Runs with MACE-MPA-0 in MACE are used to find the share of N replaced by P at which GaN (rock salt) reaches a mean nearest-neighbour distance of 2.263 Å. A deviation of up to 0.020 Å is accepted. Calculations are available only at 0, 25, 50, 75 and 100 %.

The first run is at 75 %. It gives 2.468 Å. The result is too high. A single run cannot show the direction. The next run is at 25 %, and it gives 2.276 Å. The tolerance is met. The search took two runs in total.